# Tuning the surface energy of InP (wurtzite) by thickness of a film with (10-10) faces

This search looks for the thickness of a film with (10-10) faces that gives InP (wurtzite) a surface energy of 0.490 J/m², within 0.005 J/m². All runs use PBE in VASP 6.6.1. Calculations can be done for 3.6, 7.3, 10.9 and 14.6 Å and for no other settings.

At 10.9 Å, the first calculation gives 0.505 J/m². The value lies above the target. A second run at 3.6 Å should show the direction. It gives 0.401 J/m².

The results at 3.6 Å and 10.9 Å lie on either side of the target. 7.3 Å sits between them and gives 0.489 J/m². This lies within the tolerance. The search ends.